## Crystals that contain gallium with a prescribed minimum direct gap

Which of the 13 crystals that contain gallium has a minimum direct gap of 0.98 eV, within 0.10 eV, is found by calculating candidates in turn with HSE06+D3(BJ)-ATM in the unnamed plane-wave code. The geometries come from an earlier relaxation with PBEsol. Known in advance for every candidate: the mean atomic mass.

```
candidate           mean atomic mass (u)
Ga3InAs4 (P-43m)                      78
ScAl3Ga2N6 (Cm)                       29
Sc2GaInO6 (R3)                        37
Y3Sc4GaN8 (Pmmm)                      39
Ga2InP3 (I-4m2)                       58
Ga2O3 (Pbcn)                          37
YAl3Ga2N6 (Cm)                        33
Al3Ga2InN6 (Cm)                       35
Y2Sc5GaN8 (P4/mmm)                    37
Ga2InN3 (I-4m2)                       49
Y2Al5GaN8 (P4/mmm)                    31
Ga2InAs3 (I-4m2)                      80
ScAl2Ga3N6 (P3m1)                     33
```

Among crystals that contain gallium, a higher mean atomic mass has mostly gone with a smaller minimum direct gap in earlier results. The search uses this as a guide.

1. First candidate: Ga2O3, with 4.38 eV.
2. To lower the result, Ga3InAs4 is taken next, with a higher mean atomic mass of 78 u. It gives 0.98 eV.

This crystal meets the target 0.98 eV within the tolerance, so it is the one sought. The search ends after two runs.